**Matching a target elastic constant C11 within a set of crystals that contain nitrogen**

The search covers 13 crystals that contain nitrogen. Target: an elastic constant C11 of 563.4 GPa, within 10.0 GPa. Each run is one r2SCAN calculation in VASP for one candidate.

Earlier calculations give the volume per atom of each candidate:

| candidate | structure | volume per atom (Å³) |
|---|---|---|
| Ca6SiGeN2 | Fm-3m | 22.1 |
| In4PN3 | P-43m | 17.9 |
| Sr6BiSbN2 | Fm-3m | 28.3 |
| Sc3InN4 | P4/mmm | 11.8 |
| Al4PN3 | P-43m | 12.6 |
| YGaN2 | P3m1 | 14.8 |
| Al2PN | P3m1 | 14.9 |
| Al6AsN5 | P31m | 11.9 |
| InBSbN | P3m1 | 17.4 |
| YSc2N3 | P-3m1 | 12.5 |
| Sc2InN3 | P-3m1 | 11.9 |
| HfCr3N4 | Pm-3m | 9.9 |
| AlBPN | P3m1 | 11.4 |

Among crystals that contain nitrogen, earlier results link volume per atom and elastic constant C11: those with a larger volume per atom mostly have a lower elastic constant C11. This helps us pick.

The first candidate is InBSbN. Its elastic constant C11 comes out at 179.4 GPa. This is too low. So the next crystal should have a smaller volume per atom. We take HfCr3N4, with volume per atom 9.9 Å³. It gives 556.5 GPa. That matches the target. The search stops here.